The question in this section is which of 15 films with (001) faces has an ionisation energy of 7.65 eV, to within 0.10 eV. The ionisation energy was calculated one candidate at a time with r2SCAN in VASP.

For each of the candidates, the mean nearest-neighbour distance is known from previous calculations. These values are given below.

| candidate | crystal structure | film | mean nearest-neighbour distance (Å) |
|---|---|---|---|
| TiO2(001) | P2_1/c | 10.0 Å | 1.8419 |
| BaSrTe2(001) | – | 13 Å, Ba at the surface | 3.3519 |
| AuTeI(001) | P2_1/c | 14.3 Å | 2.6475 |
| NaBrO3(001) | P2_13 | 13.3 Å | 1.8046 |
| YAsO4(001) | I4_1/a | 8.4 Å | 1.8030 |
| SnO2(001) | Fd-3m | 9.0 Å | 2.0706 |
| Pb3TeSe2(001) | Immm | 13.2 Å | 2.9405 |
| GeO2(001) | P4_12_12 | 5.4 Å | 1.6969 |
| MgF2(001) | rutile | 7.5 Å | 1.9095 |
| PtSnSe(001) | P2_13 | 9.5 Å | 2.5034 |
| Cu2S(001) | P4_32_12 | 13.0 Å | 2.2371 |
| HfO2(001) | Pbca | 5.0 Å | 1.9979 |
| ZnF2(001) | rutile | 6.3 Å | 1.9245 |
| YbTe(001) | rock salt | 12.5 Å | 3.1116 |
| PbF2(001) | Pnma | 7.6 Å | 2.3544 |

The choice of candidates was guided by earlier results for films with (001) faces, in which a larger mean nearest-neighbour distance is mostly accompanied by a lower ionisation energy.

1. The search started with ZnF2(001), giving an ionisation energy of 8.26 eV.
2. The value is above the target, so the next candidate has a larger mean nearest-neighbour distance. This is SnO2(001) (2.0706 Å), which gives 6.52 eV.
3. A linear estimate based on the last two results suggests a mean nearest-neighbour distance of about 1.9757 Å. Of the remaining crystals, HfO2(001) (1.9979 Å) lies nearest to this, and its result is 7.66 eV.

The result is within the tolerance of the target, which means this is the crystal being looked for. The search took three runs.